## Finding the strain along [0001] under uniaxial stress that gives BeO (wurtzite) the band gap we want

We want the strain along [0001] under uniaxial stress at which the band gap of BeO (wurtzite) reaches 8.520 eV, within 0.006 eV, and we find it with r2SCAN calculations in GPAW. The structures we start from come out of an earlier relaxation with PBEsol, not with the method used here. The runs are limited to -1.6, -0.8, 0, +0.8 and +1.6 %, and nothing in between.

We start at 0 % and get 8.498 eV. We're below the target, but with a single run we can't tell which direction helps. So we run at +1.6 % and get 8.351 eV. That step goes the wrong way, so we cross over to -0.8 %, on the other side, and get 8.523 eV. We are within the tolerance now, so we can stop. In total it takes three runs.